For AgTe2Se (I4/mmm), we seek the strain along [001] under uniaxial stress at which the Fermi velocity equals 7.88 ×10⁵ m/s within 0.04 ×10⁵ m/s, using r2SCAN calculations in GPAW. For reference, the available settings are -4.5, -3, -1.5 and 0 %, and no others.

The search starts at 0 %, with a result of 8.13 ×10⁵ m/s. A value above the target at the outermost setting leaves settings on one side only. The next, −3 %, yields 7.52 ×10⁵ m/s.

The last two points define a straight line that meets the target at about −1.2 %. At −1.5 %, the closest available setting, the value is 7.89 ×10⁵ m/s. With this, the target of 7.88 ×10⁵ m/s is reached within the tolerance, and no further runs are needed.